The target was a lattice parameter a of 4.66 Å for Ni2Rh3Ru (C2/m), with a tolerance of 0.01 Å, and the setting to find was the share of Rh replaced by Pt. All runs used SevenNet-0 in SevenNet. Only the settings 0, 33.3, 66.7 and 100 % were available for runs, so I could not check anything in between.

The starting point was 66.7 %, and the run there gave 4.75 Å.

Too high, and one point was not enough to know the direction. A second run at 100 % gave 4.76 Å.

Wrong direction. The next run, at 0 % on the other side, gave 4.66 Å.

That was within the tolerance of the target, so the search stopped there.